# Identifying a crystal with a specified ionisation energy among films with (010) faces

The aim was to find which of 11 films with (010) faces has an ionisation energy of 5.7 eV, within 0.1 eV. Candidates were calculated one after another using LDA in Quantum ESPRESSO. Before these calculations, the structures were relaxed with r2SCAN, which is a different method. Earlier calculations provide the band gap for every candidate. These values are given in the following table.

| candidate | crystal structure | film | band gap (eV) |
|---|---|---|---|
| SnSiO4(010) | P2_12_12 | 4.9 Å | 2.94 |
| AlBN2(010) | Cm | 6.7 Å | 2.07 |
| GeSe2O6(010) | P2_1/c | 7.0 Å | 3.35 |
| Al2GaAs3(010) | Imm2 | 6.1 Å | 0.35 |
| ScOF(010) | P2_1/c | 7.7 Å | 2.77 |
| Al3As2P(010) | Imm2 | 6.0 Å | 0.49 |
| MgZn2O3(010) | Imm2 | 19.4 Å | 1.54 |
| AlIn2SbP2(010) | Imm2 | 10.7 Å | 0.40 |
| TlBS3(010) | P2_1/c | 11.8 Å | 1.75 |
| NaMoO3F(010) | P2_1/m | 3.7 Å | 3.79 |
| LiHC2O2(010) | P-1 | 14.1 Å | 2.94 |

Among films with (010) faces, a larger band gap mostly goes with a higher ionisation energy, according to earlier results. We use this to guide the search.

1. The first candidate was NaMoO3F(010), with an ionisation energy of 8.3 eV.
2. To lower the result, the next candidate needed a smaller band gap. MgZn2O3(010), with 1.54 eV, gave 6.5 eV.
3. A straight line through the last two results puts the target at a band gap of about 0.54 eV. Of the remaining candidates, Al3As2P(010) comes nearest, at 0.49 eV, and it gave 5.7 eV.

It is therefore the crystal that was looked for. The search required three runs.